For 10 crystals of the CsCl type that contain titanium, a Fermi velocity of 2.128 ×10⁵ m/s is sought, within 0.060 ×10⁵ m/s. One candidate at a time is calculated, using PBE in SIESTA.

The mean nearest-neighbour distance of each candidate is known from earlier calculations. The values are listed below.

```
candidate  mean nearest-neighbour distance (Å)
TiPd                                      2.75
MgTi                                      2.91
TiFe                                      2.56
TiAu                                      2.82
HfTi                                      2.95
TiOs                                      2.68
TiNi                                      2.60
TiRh                                      2.70
TiPt                                      2.75
TiAl                                      2.77
```

It has been found for crystals of the CsCl type that contain titanium that, where the mean nearest-neighbour distance is larger, the Fermi velocity is mostly lower. This guides the search. The search begins with TiNi. It gives 3.381 ×10⁵ m/s. This is too high. So a crystal with a larger mean nearest-neighbour distance is taken next: TiRh, with 2.70 Å. It gives 3.419 ×10⁵ m/s. Against the rule of thumb, TiRh led away from the target. Clearly, the mean nearest-neighbour distance does not decide everything. Further candidates are tried. Being too high, the result calls for a larger mean nearest-neighbour distance. TiAl, with 2.77 Å, gives 2.715 ×10⁵ m/s. A linear estimate points to a mean nearest-neighbour distance of about 2.83 Å. Among the remaining crystals, TiAu is closest (2.82 Å). For it, 2.513 ×10⁵ m/s is found. From a straight line through the last two results, about 2.92 Å is expected for the mean nearest-neighbour distance. MgTi is nearest among those left, with 2.91 Å. It gives 2.130 ×10⁵ m/s. With this crystal, the search is complete after five runs.